Candidates: 11 crystals that contain arsenic. Wanted: a maximum zone-centre phonon frequency without LO shift of 211 cm⁻¹, allowing 7 cm⁻¹. Each is calculated in turn with PBEsol+D3 in SIESTA. Before starting, the mean atomic mass of each crystal is available, as follows.

```
candidate,structure,mean atomic mass (u)
ZnCdSi2As4,I-4,66.7
GaIn3Sb2As2,P-4m2,100.9
GaInAs2,P3m1,83.6
In3AsP2,Imm2,80.2
Ga3SbAs2,I-4m2,80.1
As2Te2Se,R-3m,96.8
AlTlAsP,R3m,84.3
In2AsP,P-4m2,83.9
GaIn2As3,Imm2,87.4
Ga3AlAs4,I-42m,67.0
Sr2Au2AsP,P-6m2,112.5
```

Earlier results for crystals that contain arsenic show that those with a higher mean atomic mass mostly have a lower maximum zone-centre phonon frequency without LO shift. Used this to choose the next candidate.

First candidate: In2AsP, maximum zone-centre phonon frequency without LO shift 307 cm⁻¹.

Result above target. Next candidate GaIn3Sb2As2, whose mean atomic mass of 100.9 u is higher. It gives 223 cm⁻¹.

That is above the target. Moved to a higher mean atomic mass with Sr2Au2AsP, at 112.5 u. Result: 215 cm⁻¹.

This is the crystal sought (target 211 cm⁻¹). Search stopped after three runs.